The question is which of 9 crystals of three elements has a maximum zone-centre phonon frequency without LO shift of 451.51 cm⁻¹, within 20.00 cm⁻¹. The maximum zone-centre phonon frequency without LO shift is calculated for one candidate at a time with vdW-DF-cx in SIESTA 5.4.2.

The following table shows the bulk modulus for each candidate. The values come from earlier calculations.

```json
[
  {"candidate": "Mg2PI", "structure": "R3m", "bulk modulus (GPa)": 26.93},
  {"candidate": "HfWN2", "structure": "P-6m2", "bulk modulus (GPa)": 313.24},
  {"candidate": "Hg2PI", "structure": "R3m", "bulk modulus (GPa)": 34.21},
  {"candidate": "LiNbCl6", "structure": "R-3", "bulk modulus (GPa)": 21.18},
  {"candidate": "Cs3BrCl2", "structure": "Immm", "bulk modulus (GPa)": 14.04},
  {"candidate": "CaSiF6", "structure": "Fm-3m", "bulk modulus (GPa)": 64.19},
  {"candidate": "KPbCl3", "structure": "cubic perovskite", "bulk modulus (GPa)": 28.93},
  {"candidate": "ScPdAs", "structure": "half-Heusler", "bulk modulus (GPa)": 110.37},
  {"candidate": "RbCdSb", "structure": "P4/nmm", "bulk modulus (GPa)": 25.11}
]
```

This search draws on earlier results for crystals of three elements. In those, the maximum zone-centre phonon frequency without LO shift was mostly higher when the bulk modulus was higher. The next candidate is chosen accordingly. For KPbCl3, the first candidate, the maximum zone-centre phonon frequency without LO shift is 186.55 cm⁻¹. The result falls short. Next comes ScPdAs, with a higher bulk modulus of 110.37 GPa. The calculation gives 227.04 cm⁻¹. The target is higher. Hence HfWN2 is tried, whose bulk modulus is higher at 313.24 GPa. Its value is 580.16 cm⁻¹. The search ends without a match. The results so far and the rule that guided the search place the wanted bulk modulus between 110.37 GPa and 313.24 GPa. No untried candidate has a bulk modulus in that range. The closest result was that of HfWN2, at 580.16 cm⁻¹.